Calculations with PBEsol, performed in the unnamed code, are used to determine the biaxial strain in the (10-10) plane at which CoRh (WC type) attains a Fermi velocity of 3.49 ×10⁵ m/s, to within 0.01 ×10⁵ m/s. The set of settings at which calculations were possible is limited to -2.4, -1.2, 0, +1.2 and +2.4 %.

The search begins at 0 %, where the value obtained is 3.40 ×10⁵ m/s. This falls below the target. A second calculation, at −2.4 %, is needed to determine the direction of change, and it gives 3.12 ×10⁵ m/s. On a linear estimate from the last two points, the target should be reached at roughly +0.8 %. At +1.2 %, the nearest setting available, the calculation gives 3.46 ×10⁵ m/s. Since the last step fell short, the next run proceeds further in the same direction, to +2.4 %. It gives 3.48 ×10⁵ m/s. This lies within the tolerance around the target of 3.49 ×10⁵ m/s, and the search ends after four runs.